Calculations with PBE in Quantum ESPRESSO 7.5 are used to find the biaxial strain in the (111) plane that gives OsSi (P2_13) an in-plane stress of 4.290 GPa, with a tolerance of 0.900 GPa. Runs are available at -2, -1, +1 and +2 % and at no intermediate or further settings.

A first run at −2 % results in −9.835 GPa.

The result so far is too low. Since more stretching needs more tensile stress, the next run used +1 %, which gave 4.470 GPa. This is sufficiently close to the target of 4.290 GPa, so the search ends after two runs.